We go through 15 crystals that contain aluminium one at a time, computing the volume per atom with SCAN in VASP 6.6.1, until one lands within 0.600 Å³ of 16.442 Å³. We already have the mean atomic mass of each candidate, listed here:

```
candidate	mean atomic mass (u)
ZnAlSbS (R3m)	61.55
AlGaO3 (R3m)	28.94
Zr2AlSb3 (P-4m2)	95.79
NbAl5Ni4 (P4/mmm)	46.26
AlGa3In2As6 (P31m)	76.28
YAl2N3 (P3m1)	30.82
ScAl2GaN4 (P4/mmm)	28.08
Al3Ga2InP6 (Cm)	43.42
LaAlO3 (R-3c)	42.78
ScAlO3 (I4/mcm)	23.99
Al3Sb2N (P3m1)	56.41
HfTiAl4 (F-43m)	55.71
Ti2Al6Mo (C222)	39.29
Al3AsPN (P3m1)	33.47
LaAl2InO6 (R32)	40.37
```

Within crystals that contain aluminium, earlier results show that a higher mean atomic mass mostly means a larger volume per atom. The search relies on this rule for these crystals only. Starting candidate ScAlO3. Result: 9.311 Å³. We need a higher value and turn to NbAl5Ni4, with a higher mean atomic mass of 46.26 u. It returns 12.564 Å³. From the last two results, a straight line places the target at a mean atomic mass of about 72.81 u. AlGa3In2As6, with 76.28 u, lies closest and yields 24.491 Å³. We fit a straight line to the last two results and find a mean atomic mass of about 56.02 u. Among the rest, HfTiAl4 (55.71 u) is nearest. It gives 16.339 Å³. This crystal is the one the search looks for, so it stops here.